The task is to find which of 12 crystals of space group Cc comes to a formation energy of -0.40 eV/atom, allowing 0.06 eV/atom. The candidates are calculated with PBE in Quantum ESPRESSO, one at a time. Before the search starts, the mean atomic mass of each candidate is known. The values are given below.

| candidate | mean atomic mass (u) |
|---|---|
| YGaInN3 | 52.6 |
| Ga3AsP2 | 57.7 |
| NbInBi | 138.9 |
| BaLiB3S6 | 33.6 |
| NbSnBi | 140.2 |
| Zn3BeTe4 | 89.4 |
| AlGaInN3 | 42.3 |
| YScAlN3 | 33.8 |
| BaSeS | 82.8 |
| YMg2NbO6 | 32.6 |
| ZrSi2N4 | 29.1 |
| ZrTi3Si4 | 43.4 |

Earlier results for crystals of space group Cc show that those with a higher mean atomic mass mostly also have a higher formation energy. This was used to guide the choice of candidates. The first candidate is YScAlN3, and its formation energy comes out as -1.51 eV/atom. The result lies below the target, so Zn3BeTe4 is tried next, as its mean atomic mass is higher (89.4 u). It gives -0.42 eV/atom. The result is within the tolerance, which means this crystal is the answer, found after two runs.